Our task is to find the strain along [010] under uniaxial stress for which the volume per atom of ZrHfO4 (Pmmn) comes to 11.098 Å³, allowing a deviation of 0.006 Å³. The calculations are done with PET-OMAD-S in UPET. Only a fixed set of settings is available for the runs, namely 0, +1, +2 and +3 %.

A first run at +1 % returns 11.014 Å³.
The result so far is too low. Since stretching a crystal usually gives it more volume, the next setting should lie on the side that corrects this, so we ran +2 %, which gave 11.056 Å³.
Assuming the result changes linearly through the last two runs, the target lies at about +3.0 %. Using the nearest possible setting, +3 %, we obtain 11.100 Å³.
This result meets the target within the tolerance, so we stopped the search at this point.